Which of 10 crystals of 5 elements has a mean nearest-neighbour distance of 2.6289 Å, within 0.0300 Å? The mean nearest-neighbour distance is calculated with SevenNet-l3i5 in SevenNet, one candidate at a time. Before any calculation, the mean atomic mass of every candidate is at hand:

```
candidate,structure,mean atomic mass (u)
AlGa2InAsP3,Cm,56.14
AlGaInBN4,Pm,34.80
ScZrHf2Si2Ge2,Pm,86.82
Ga5InSb3AsP2,Cm,80.47
ZrHfTiGeO8,P2,43.18
BaSrHfTiO6,I-4,54.73
SrLaCuBO5,P4bm,42.32
Mn2Co4WMoP4,Pm,62.44
HfSiGeSnO8,Imm2,43.83
Zn2Co2Ru2SiGe,P-4m2,68.94
```

For crystals of 5 elements, the mean atomic mass and the mean nearest-neighbour distance tend to rise together. Earlier results show that a higher mean atomic mass mostly means a larger mean nearest-neighbour distance. The search follows that hint.

The first calculation is for ZrHfTiGeO8. It yields 1.9426 Å.

The result falls short. We turn to a crystal with a higher mean atomic mass: Ga5InSb3AsP2, at 80.47 u. Its result is 2.4962 Å.

This is below the target. A candidate with a higher mean atomic mass should help, and ScZrHf2Si2Ge2 has one, at 86.82 u. Its result is 2.6485 Å.

The result falls within the tolerance. This is the crystal the search set out to find.